**Finding the strain along [0001] under uniaxial stress at which AlInAs2 (R3m) attains a chosen volume per atom**

At what strain along [0001] under uniaxial stress does AlInAs2 (R3m) reach a volume per atom of 25.084 Å³, within 0.030 Å³? I addressed this with a series of PET-OMAD-S calculations in UPET 0.3.1. Calculations can be carried out only at the following settings: -3.6, -2.4, -1.2 and 0 %.

The initial calculation at 0 % resulted in 25.487 Å³. The value obtained so far was too high. Since stretching a crystal usually gives it more volume, I chose -1.2 % as the next setting, which gave 25.323 Å³. The last two runs, joined by a straight line, point to about -2.9 %. At -2.4 %, the closest available setting, I obtained 25.165 Å³. The result approached the target but did not reach it. Going on to -3.6 % gave 25.013 Å³. No available setting reached the target. The neighbouring settings -3.6 % and -2.4 % gave results on either side of 25.084 Å³, but neither fell within the tolerance. The closer of the two was -3.6 %, with 25.013 Å³, and a linear interpolation between them places the target at about -3.0 %.